Our question is simple to state: what biaxial strain in the (010) plane brings the minimum direct gap of GeSnSe2 (Pmn2_1) to 0.806 eV, to within 0.006 eV? Calculations with WC in GPAW will tell us. The structures used here were relaxed beforehand with rev-vdW-DF2, another method. Runs are available at -0.8, 0, +0.8 and +1.6 % and at no other settings.

To begin, we try 0 %. The result is 0.767 eV.

Since the value is too low and one run gives no direction, we probe at -0.8 %. This gives 0.725 eV.

The straight line through our last two points crosses the target near +0.74 %. Running at +0.8 %, the closest setting, gives 0.804 eV.

That result is close enough to 0.806 eV, and we can stop.